Searching crystals of space group I-42d for a chosen minimum direct gap

Among 13 crystals of space group I-42d, we look for a minimum direct gap of 2.513 eV with a tolerance of 0.200 eV. The minimum direct gap of each candidate is calculated with r2SCAN in VASP 6.6.1, one at a time.

Each candidate's mean nearest-neighbour distance is known from earlier calculations. The values are:

```
candidate  mean nearest-neighbour distance (Å)
ZnCdTe2                                 2.6990
MgGeAs2                                 2.4823
SrSiAs2                                 2.5483
Zn2GeO4                                 1.8209
LiBO2                                   1.5992
ZnSiP2                                  2.2799
GaInN2                                  2.0111
GeO2                                    1.7482
AlAgS2                                  2.3331
GaCuSe2                                 2.4149
MgTiN2                                  1.9695
KGaTe2                                  2.8481
TiZnN2                                  1.9547
```

To decide which candidate to try, we use what is known about crystals of space group I-42d. Earlier results show that those with a larger mean nearest-neighbour distance mostly have a smaller minimum direct gap.

1. The first calculation is for ZnCdTe2 and gives 1.419 eV.
2. The result is below the target. The next choice is a crystal with a smaller mean nearest-neighbour distance: SrSiAs2, at 2.5483 Å. It gives 1.378 eV.
3. Against the expected tendency, SrSiAs2 moved the result away from the target. The mean nearest-neighbour distance alone does not determine the outcome. The search goes on. To raise the result, we choose a smaller mean nearest-neighbour distance. The candidate AlAgS2 (2.3331 Å) gives 2.518 eV.

This crystal meets the target of 2.513 eV within the tolerance. The search ends here, after three runs.